## Locating a wanted density among crystals with the cubic perovskite structure

Among 8 crystals with the cubic perovskite structure, one with a density of 3.84 g/cm³ within 0.08 g/cm³ is the goal. We compute the density candidate by candidate with PBE+U in SIESTA.

We already know the mean atomic mass of every candidate and list it below.

<table>
<tr><th>candidate</th><th>mean atomic mass (u)</th></tr>
<tr><td>CsMgF3</td><td>42.8</td></tr>
<tr><td>CaTiO3</td><td>27.2</td></tr>
<tr><td>SrTiO3</td><td>36.7</td></tr>
<tr><td>KZnF3</td><td>32.3</td></tr>
<tr><td>BaTiO3</td><td>46.6</td></tr>
<tr><td>MgTiO3</td><td>24.0</td></tr>
<tr><td>TiSnO3</td><td>42.9</td></tr>
<tr><td>CsCaF3</td><td>46.0</td></tr>
</table>

Earlier results indicate that, within crystals with the cubic perovskite structure, the density is mostly higher where the mean atomic mass is higher. This trend guides the selection.

The first candidate is TiSnO3, and its density is 5.72 g/cm³. Since the value is too high, the search moves to MgTiO3, whose mean atomic mass is lower at 24.0 u. Its result is 3.46 g/cm³. The linear estimate from the two latest results points to a mean atomic mass near 27.2 u. The closest remaining candidate is CaTiO3, at 27.2 u, which yields 3.78 g/cm³. This crystal fits the target of 3.84 g/cm³, and the search concludes after three runs in total.